Here we look for a number of layers that brings the band gap of In2SeS (P-3m1) to 1.71 eV. The tolerance is 0.04 eV. The runs use PBE+D3(BJ) in VASP. Pick from 1, 2, 3 and 4 layers. Those are the only settings we can run.

The first try is at 2 layers, and it gives 1.24 eV.

That is too low. One run does not tell us which way to go, so we try a second setting, 1 layer. It gives 1.72 eV.

That falls within the tolerance. We are done after two runs.